This page records a search for the biaxial strain in the (10-10) plane at which the volume per atom of AlNi2Ag (P3m1) comes to 13.2 Å³, with a tolerance of 0.1 Å³. All runs use MACE-MPA-0 in MACE 0.3.16. Only the settings -3.6, -2.4, -1.2 and 0 % are available for runs.

At 0 %, the first value obtained is 13.7 Å³. The value so far is too high. Since stretching a crystal usually gives it more volume, the next run moves to -1.2 %, which gives 13.5 Å³.

The result moved towards the target without reaching it, so -2.4 %, further along, is next. It yields 13.4 Å³. Right direction, not far enough: the next run goes on to -3.6 % and gives 13.2 Å³. This meets the target of 13.2 Å³ within the tolerance, so no further runs are needed.